At which biaxial strain in the (0001) plane does the density of ScAl2BiO6 (R3) reach 6.234 g/cm³, within 0.020 g/cm³? This is determined by calculations with SevenNet-l3i5 in SevenNet. No settings other than 0, +1, +2 and +3 % were considered in the calculations.

The value obtained in the first run, at 0 %, is 6.278 g/cm³.

The next run used +1 %, which gave 6.192 g/cm³. This setting was chosen on the side indicated by physics, since stretching a crystal usually lowers its density and the preceding value was too high.

Between the neighbouring settings 0 % and +1 % the result passes through the target 6.234 g/cm³, but neither setting gives a value within the tolerance. A straight line through the two results meets the target at about +0.5 %. The closer setting is +1 %, with 6.192 g/cm³.